Task: find the shear strain between [001] and [110] at which the band gap of Pb2SeS (P4/mmm) reached 3.13 eV, within 0.01 eV. Calculations were run with CAM-B3LYP in the unnamed code. Settings available for the runs: 0, +1.5, +3 and +4.5 %. Nothing in between could be run.

Run 1 was made at 0 % and gave 3.17 eV. The first run had used a setting at one end of the range, and its result was too high. Only settings on one side were left, so +3 % came next. It gave 3.07 eV. A straight line through the last two runs reached the target at about +1.2 %. The nearest available setting was +1.5 %, which gave 3.13 eV. That met the target within the tolerance. The search was closed after three runs.